## Which pressure gives the target density in W2Te3Se (P3m1)

Which pressure gives W2Te3Se (P3m1) a density of 10.25 g/cm³, within 0.06 g/cm³? This is found by calculation, with LDA in GPAW 26.7.0. The choice is restricted to 0, 1.5, 3 and 4.5 GPa.

A first run is made at 0 GPa. It gives 10.12 g/cm³. 3 GPa is tried next because the value so far is too low and pressure raises the density. The result is 10.67 g/cm³.

The results at 0 GPa and 3 GPa bracket the target. At 1.5 GPa, between them, the value is 10.43 g/cm³. Closest result: 0 GPa, at 10.12 g/cm³. It is still outside the tolerance. The target of 10.25 g/cm³ falls between the results for the neighbouring settings 0 GPa and 1.5 GPa, and a straight line between them reaches it at about 0.6 GPa. No setting fits.

The runs so far, listed in the order in which they were carried out.

```
pressure (GPa)  density (g/cm³)
0                         10.12
3                         10.67
1.5                       10.43
```